Goal: find, among 11 crystals of space group Pm that contain nitrogen, a crystal with an effective electron mass of 0.45 mₑ, within 0.01 mₑ. We run r2SCAN in VASP on one candidate at a time. For each candidate, the band gap is already known from earlier calculations, as shown in the table.

\begin{tabular}{lr}
\hline
candidate & band gap (eV) \\
\hline
La2C2BrN4Cl & 3.68 \\
Sc3Al3B2N8 & 2.40 \\
Si3Ge2PbN8 & 1.83 \\
AlIn7N8 & 0.36 \\
Al3GaPN3 & 0.83 \\
KNaH4N2 & 2.38 \\
Al2Ga3InN6 & 1.89 \\
GaInB2N4 & 1.05 \\
Hf3Ge3N8 & 1.75 \\
Si3Sn3N8 & 1.94 \\
Si3Ge2CN8 & 1.89 \\
\hline
\end{tabular}

Here's a helpful pattern: among crystals of space group Pm that contain nitrogen, the band gap and the effective electron mass tend to rise together. A larger band gap mostly means a larger effective electron mass.

1. Our first calculation is for GaInB2N4, and it gives 0.28 mₑ.
2. Since the result is below the target, we pick Si3Ge2PbN8 with its larger band gap of 1.83 eV. That gives 0.45 mₑ.

That matches the target of 0.45 mₑ within the tolerance, so this crystal is the one we wanted.